The aim was to find the share of S replaced by Se at which the density of Li3PS4 (I-42m) reached 3.21 g/cm³, within 0.07 g/cm³. This was determined by calculations with PBE in GPAW 26.7.0. At no setting other than 0, 25, 50, 75 and 100 % was a run possible.

The run at 75 % came first and gave 2.95 g/cm³. The result fell short of the target, but one run alone did not indicate the direction. A second run at 100 % gave 3.24 g/cm³. This was within the tolerance, and the search ended. By interpolation between the runs, a result of exactly 3.21 g/cm³ would correspond to about 97.4 %.